We want the pressure that brings the change in volume per atom of SrHfP2 (R-3m) to -2.148 %, with a tolerance of 0.080 %. To find it, we run calculations with LDA in VASP at several settings. Only the settings 0.5, 1, 1.5 and 2 GPa are open to us, so we work with these.

Run one is at 0.5 GPa and yields -0.550 %. We began at one end of the range and got a value above the target. The search can only continue in one direction now. Trying 1 GPa gives -1.088 %. Using a linear estimate through the last two points gives about 1.99 GPa. The nearest setting is 2 GPa, and there the value is -2.119 %. That is close enough to the target of -2.148 %, and we can stop.